Finding the strain along [110] under uniaxial stress that gives ScF3 (ReO3 type) a set maximum zone-centre phonon frequency without LO shift

PBEsol calculations in Quantum ESPRESSO 7.5 are used to find the strain along [110] under uniaxial stress at which ScF3 (ReO3 type) has a maximum zone-centre phonon frequency without LO shift of 471.1 cm⁻¹, to within 1.0 cm⁻¹. Only the settings -3, -2, -1 and 0 % are open for runs.

Run 1 at 0 % yields 449.6 cm⁻¹. With the first run at one end of the range and its value too low, there is only one direction left to search. -2 % comes next and yields 464.4 cm⁻¹. A straight line through the last two runs reaches the target at about -2.9 %. Nearest available setting: -3 %, giving 471.7 cm⁻¹. That is near enough to 471.1 cm⁻¹, so the search ends after three runs.